**Crystals that contain aluminium selected by minimum direct gap**

This section identifies which of 15 crystals that contain aluminium has a minimum direct gap of 0.61 eV, within 0.09 eV. The minimum direct gap is calculated for one candidate at a time with vdW-DF-cx in SIESTA. The calculations start from structures that had already been relaxed with r2SCAN. Already known for all candidates is the mean atomic mass, shown in the table below.

| candidate | mean atomic mass (u) |
|---|---|
| LuAl2CNO (R-3m) | 45 |
| AlIn2As2P (Cm) | 73 |
| YAl2In2N5 (I-4m2) | 44 |
| LiZr2AlO6 (Pmm2) | 31 |
| Zr2AlAgO6 (Pmm2) | 41 |
| Al5InN6 (Cm) | 28 |
| Al5AsP4 (Imm2) | 33 |
| Al4SbAs2P (P3m1) | 51 |
| Al3BP2N2 (P-4m2) | 23 |
| YSc2AlO6 (P-6m2) | 30 |
| NaZr2AlO6 (Pmm2) | 33 |
| Al2GaInSbAs3 (P1) | 73 |
| Al2GaIn2N5 (I-4m2) | 42 |
| Hf2AlPt2Sb (I-42d) | 149 |
| Sc2AlInO6 (P-6m2) | 33 |

Earlier calculations on crystals that contain aluminium indicate that mean atomic mass and minimum direct gap mostly move in opposite directions: a higher mean atomic mass usually accompanies a smaller minimum direct gap. The candidates are chosen accordingly.

The first candidate is Al2GaInSbAs3, with a minimum direct gap of 0.45 eV.

Since the result is too low, Al4SbAs2P is chosen next for its lower mean atomic mass (51 u). Its calculation yields 0.59 eV.

This crystal is therefore the one sought, and the search ends.